Target volume per atom for Zn5TeSeS3 (Imm2): a search over the biaxial strain in the (001) plane

At which biaxial strain in the (001) plane does the volume per atom of Zn5TeSeS3 (Imm2) come to 21.64 Å³, within 0.01 Å³? I answered this with calculations using r2SCAN in VASP. Only -1.5, -1, -0.5 and 0 % can be used as settings.

Starting at 0 %, I obtain 21.82 Å³.

At this point the result was too high. It is known that stretching a crystal usually gives it more volume, so the next run used -1 % and gave 21.65 Å³. The value is within the tolerance, so the search was complete after two runs.